**The band gap of ScGa2InO6 (P3m1) as a function of pressure: locating the target**

We want the pressure at which the band gap of ScGa2InO6 (P3m1) comes to 2.17 eV, give or take 0.01 eV, and we are finding it with PBEsol in VASP. The available settings are 0, 2, 4 and 6 GPa, and nothing in between can be run.

At 0 GPa, the starting point, the result is 1.95 eV. A value that is too low from the very end of the range narrows things down to one side. Our next run therefore used 2 GPa, and it returned 2.03 eV. A straight line through the last two runs reaches the target at about 5.5 GPa. The nearest setting we can use is 6 GPa, which gives 2.17 eV. We are now within the tolerance of the target, so no further runs are needed. In total the search took three runs.